The share of Ga replaced by Al required for ZnGaTlO4 (R3m) to have a lattice parameter c of 26.2277 Å, within a tolerance of 0.0010 Å, is found through a series of MACE-MPA-0+D3(BJ) calculations in MACE. Runs can be carried out at 0, 33.3, 66.7 and 100 %, and at no other setting.

The opening run is made at 100 % and gives 26.2120 Å.

The value from the first run, made at the end of the available range, is too low. The search accordingly moves to the settings that remain on one side, beginning with 66.7 %, which gives 26.2270 Å. With the result inside the tolerance, the search is complete after two runs.